**Finding the biaxial strain in the (111) plane that gives CsCdF3 (cubic perovskite) a chosen minimum direct gap**

The question is which biaxial strain in the (111) plane brings the minimum direct gap of CsCdF3 (cubic perovskite) to 6.333 eV, within 0.020 eV. Calculations with HSE06@PBE in GPAW 26.7.0 answer it. These calculations start from structures relaxed with PBE. Runs are possible only at 0, +1, +2 and +3 %.

First setting: +3 %. Result: 6.020 eV. The first setting lay at the edge of the range. The resulting value was too low. The search could only continue in one direction. It continued with +1 %. The value there is 6.231 eV. The linear estimate from the last two runs is about 0.0 %. The closest setting on offer is 0 %. The result is 6.338 eV. The result lies within the tolerance. No further runs are needed.

Run log, in order of execution:

| strain (%) | minimum direct gap (eV) |
|---|---|
| 3 | 6.020 |
| 1 | 6.231 |
| 0 | 6.338 |